The aim is the biaxial strain in the (010) plane giving WMo3S8 (Pmm2) a strain normal to the plane of 1.59 %, within 0.10 %, found by MACE-MPA-0+D3(BJ) calculations in MACE 0.3.16. The computed data cover only the settings -3, -1.5, +1.5 and +3 %.

Run one, at −1.5 %, gives 0.69 %.

The result is too low, and because a crystal that is stretched in a plane usually gets thinner across it, the correction points toward −3 %. The run there gives 1.55 %.

The target of 1.59 % is thus met within the tolerance.